Looking among 11 crystals that contain scandium for a c-axis lattice thermal conductivity at 300 K of 21 W/(m K) within 1 W/(m K). C-axis lattice thermal conductivity at 300 K is calculated for one candidate at a time, with PBEsol in VASP.

The candidates, with mean atomic mass as already known:

| candidate | structure | mean atomic mass (u) |
|---|---|---|
| ScAlP2 | P3m1 | 33.5 |
| Sc2AlN3 | P-3m1 | 26.5 |
| ScAl2GaN4 | I-4 | 28.1 |
| ScGaIn2N4 | R3m | 50.0 |
| ScAl2GaN4 | R-3m | 28.1 |
| Sc2InN3 | I-4m2 | 41.1 |
| CsScSe2 | R-3m | 84.0 |
| MgScNO | P4/mmm | 24.8 |
| ScAl2GaN4 | R3m | 28.1 |
| ScGa2InN4 | R-3m | 44.4 |
| Sc3InN4 | R-3m | 38.2 |

The choice is guided by earlier results for crystals that contain scandium: where the mean atomic mass is higher, the c-axis lattice thermal conductivity at 300 K is mostly lower.

Run 1 is CsScSe2, with c-axis lattice thermal conductivity at 300 K at 2 W/(m K).

The result is too low, so ScGaIn2N4 follows, its mean atomic mass lower at 50.0 u. Result 3 W/(m K).

That is too low, so the next candidate has a lower mean atomic mass: Sc2AlN3, with 26.5 u. It gives 22 W/(m K).

This crystal meets the target of 21 W/(m K) within tolerance. Search ends.